# Data on crystals that contain oxygen: selection by band gap

Among 11 crystals that contain oxygen, a crystal with a band gap of 3.327 eV, within 0.100 eV, is sought. Calculations with revPBE in Quantum ESPRESSO are carried out for one candidate after another. The crystal structures had been relaxed with PBEsol before these calculations.

The mean atomic mass of each candidate is already known and is listed below.

| candidate | mean atomic mass (u) |
|---|---|
| HfSnO4 (Cmmm) | 60.2 |
| SrCd2O3 (Cmmm) | 60.1 |
| LaFeO3 (R-3c) | 48.6 |
| NaLiNb2O6 (R3) | 31.2 |
| MgHf2CdO6 (R3) | 59.0 |
| Ba2TaSbO6 (P4/mmm) | 67.3 |
| Ga2O3 (R-3c) | 37.5 |
| Ti2SiO6 (C2) | 24.4 |
| GaInO3 (R-3) | 46.5 |
| Sr2CrAgO4 (P4/mmm) | 49.9 |
| TiO2 (P6_222) | 26.6 |

Earlier results for crystals that contain oxygen show that those with a higher mean atomic mass mostly have a smaller band gap. This was used to guide the choice of candidates. The calculation for the first candidate, GaInO3, yields 1.895 eV. With the result too low, NaLiNb2O6 is taken next, as its mean atomic mass of 31.2 u is lower. It gives 3.209 eV. A straight line through the last two results puts the target at a mean atomic mass of about 29.8 u. Of the remaining candidates, TiO2 comes closest (26.6 u), and it gives 3.489 eV. The search is concluded without a match. From the results obtained and the rule used to guide the search, the wanted crystal is expected to have a mean atomic mass between 26.6 u and 31.2 u, but none of the untried candidates falls within this interval. The closest value found was that of NaLiNb2O6, 3.209 eV.